## Selection of a crystal by band gap from crystals of space group Cm

Which of 12 crystals of space group Cm has a band gap of 0.40 eV, within 0.09 eV, is determined with PBE in Quantum ESPRESSO, the band gap being calculated for one candidate at a time. For each candidate, the formation energy from earlier calculations is shown in the table.

| candidate | formation energy (eV/atom) |
|---|---|
| Sc3Zn2InO8 | −2.50 |
| SnPb2SeS2 | −0.51 |
| MnFeNi | 0.05 |
| Ni5Pd3Si8 | −0.47 |
| ScInO3 | −2.47 |
| Ni3Sn2Bi2 | −0.08 |
| Zr3Hf2MoN6 | −1.45 |
| GaInAs2 | −0.27 |
| AlGaIn2Se6 | −0.55 |
| MgZnCd4O6 | −1.32 |
| Y5GaN6 | −1.34 |
| B4PN3 | −0.58 |

For crystals of space group Cm, a higher formation energy has mostly been found together with a smaller band gap. The next candidate is chosen on this basis. A band gap of 2.27 eV is obtained for the first candidate, ScInO3. As the value is too high, AlGaIn2Se6 is calculated next, its formation energy being higher at −0.55 eV/atom. The result is 0.50 eV. A formation energy of about −0.44 eV/atom is estimated for the target by a straight line through the last two points. Ni5Pd3Si8, with −0.47 eV/atom, comes nearest and yields 0.00 eV. The value lies below the target. The next candidate, SnPb2SeS2, has a lower formation energy (−0.51 eV/atom) and yields 0.40 eV. This crystal is therefore the one sought, and the search is ended.